Which of 14 crystals that contain titanium has a Young's modulus of 271.88 GPa, within 10.00 GPa? The Young's modulus is calculated with PET-MAD-S 1.6 in UPET 0.3.1, one candidate at a time.

The table gives the formation energy of the candidates, known from earlier calculations.

| candidate | structure | formation energy (eV/atom) |
|---|---|---|
| HfTi2CN2 | Immm | -1.70 |
| HfTiW2Mo2 | Imm2 | -0.08 |
| TiRuCN | Cm | -0.51 |
| TiZnCu2S4 | I-42m | -0.93 |
| Zr4Ti2NbMoSi8 | Cm | -0.78 |
| Ti4AlSbC2 | P-6m2 | -0.82 |
| TiNb5N6 | R32 | -1.45 |
| TiSn3TeS7 | R3m | -0.70 |
| ZrHf2TiN4 | Cm | -1.94 |
| Ti6WMoC2N2 | C2 | -0.97 |
| ScTi4TaGa8 | C2/m | -0.47 |
| TiAlWC | R3m | -0.46 |
| Ti3AlB2 | P6_3/mmc | -0.38 |
| Ti4MoN5 | C2/m | -1.67 |

Among crystals that contain titanium, a higher formation energy has mostly gone with a lower Young's modulus in earlier results, and the search uses this as a guide.

Starting with TiZnCu2S4, the result is 58.18 GPa. Since the value lies below the target, ZrHf2TiN4 is chosen next for its lower formation energy of -1.94 eV/atom. It yields 337.63 GPa. The last two results, joined by a straight line, call for a formation energy near -1.70 eV/atom. Among those left, HfTi2CN2 (-1.70 eV/atom) is closest. It gives 403.24 GPa. The result for HfTi2CN2 moved away from the target, against the rule of thumb, so the formation energy is not all that counts. Since the value lies above the target, Ti6WMoC2N2 is chosen next for its higher formation energy of -0.97 eV/atom. It yields 274.77 GPa. This is the crystal that was looked for, and the search stops here.